**Determination of the biaxial strain in the (0001) plane at which AlGa3O6 (R3) attains a specified band gap**

Calculations with r2SCAN in VASP 6.6.1 are used to establish the biaxial strain in the (0001) plane that gives AlGa3O6 (R3) a band gap of 3.81 eV, to within 0.03 eV. The crystal structures were relaxed beforehand with PBE. Calculations are available only at the settings -2, -1, 0, +1 and +2 %.

The first run, at 0 %, gives 3.74 eV. This is too low. Since one run does not show which direction to take, a second run is made at −2 %, giving 4.03 eV. Between −2 % and 0 % the target must be crossed, so −1 % is taken next, with the result 3.90 eV. No available setting gives a result within the tolerance. The target of 3.81 eV lies between the results for −1 % and 0 %, which are neighbouring settings, but neither result is close enough. The closest is obtained at 0 %, with 3.74 eV. A straight line between the two results reaches the target at about −0.4 %.

All runs are summarised in the following table, in chronological order.

| strain (%) | band gap (eV) |
|---|---|
| 0 | 3.74 |
| −2 | 4.03 |
| −1 | 3.90 |